The aim here is to find the share of Co replaced by Pd at which Co4N (Pm-3m) attains a density of 10.183 g/cm³, to within 0.090 g/cm³. The answer comes from calculations with PBE, run in VASP. Within this study, a crystal can be computed at 0, 37.5, 50, 75 and 100 % only.

An initial run is made at 50 %, and it gives 9.492 g/cm³. The result is too low. To learn which way the value moves, a second calculation is made at 37.5 %, which returns 9.250 g/cm³.

The two latest results, joined by a straight line, suggest about 86 %. At 75 %, the closest available value, the calculation gives 9.971 g/cm³. Direction correct, distance too short: the next run goes on to 100 % and gives 10.420 g/cm³. This search finds no suitable setting. The results for the neighbouring settings 75 % and 100 % enclose 10.183 g/cm³, though neither comes within the tolerance. The nearer result belongs to 75 %, at 9.971 g/cm³, and a linear interpolation between the pair meets the target at about 87 %.